Using PBEsol in VASP 6.6.1, we look for the biaxial strain in the (11-20) plane that brings the mean nearest-neighbour distance of GeSn (P-6m2) to 2.570 Å, allowing a tolerance of 0.002 Å. No settings other than 0, +1, +2 and +3 % were considered in the runs.

Starting at 0 %, the result is 2.559 Å.

The current value is too low, and the physics offers a clear guide here: stretching a crystal usually moves its atoms apart. Following this, the search turns to +2 %, where the value is 2.583 Å.

The last two runs, joined by a straight line, point to roughly +0.9 %. At +1 %, the closest setting available, the value is 2.571 Å.

That result is close enough to the target, so no further runs are needed. In total the search took three runs.